The question is which of 12 crystals of space group I-42m has a band gap of 1.466 eV, within 0.100 eV. We calculate the band gap one candidate at a time with mBJ in VASP. We did not relax the structures in this step. That had already been done with HSE06.

Here is the known mean atomic mass for every candidate.

```
candidate   mean atomic mass (u)
GaCd2AgS4                   66.3
ZnAl2Se4                    62.2
GaInCu2S4                   55.0
Zr3TiO8                     37.5
Mg2ScCuS4                   35.7
CdCu2SiTe4                  97.2
Zn2GaAgS4                   54.6
MgAg2SnSe4                  84.3
Ag2HgSiTe4                 119.4
Cu2HgSiTe4                 108.3
Mg2InAgS4                   49.9
GaCd2AuS4                   77.5
```

Earlier work on crystals of space group I-42m gives a useful rule of thumb: higher mean atomic mass, mostly smaller band gap. That is what steers the next pick.

First up is Cu2HgSiTe4, with a band gap of 0.490 eV.

Since the value is too low, we try MgAg2SnSe4, which has a lower mean atomic mass of 84.3 u. Result: 0.971 eV.

A straight line through the last two results puts the target at a mean atomic mass of about 59.6 u. Of the crystals left, ZnAl2Se4 comes nearest, at 62.2 u, and it gives 3.048 eV.

Linear estimate from the last two results: a mean atomic mass of about 79.0 u. Among the candidates left, GaCd2AuS4 is closest (77.5 u) and gives 1.488 eV.

The search is done, since this crystal is the match. Total: four runs.